The task is to find the biaxial strain in the (001) plane at which the strain normal to the plane of TaNb3VN5 (Cm) reaches 1.328 %, within 0.100 %. r2SCAN calculations in VASP provide the answer. The available runs cover -2, -1, +1 and +2 % and no settings in between.

A first calculation at +1 % returns -0.576 %. The current result is too low, and a crystal that is stretched in a plane usually gets thinner across it. The search therefore tries -1 % next and obtains 0.611 %. A linear estimate from the last two results points to roughly -2.2 %, so the next run goes to -2 %, the closest available setting, and returns 1.258 %. That result meets the tolerance, and the search ends after three runs.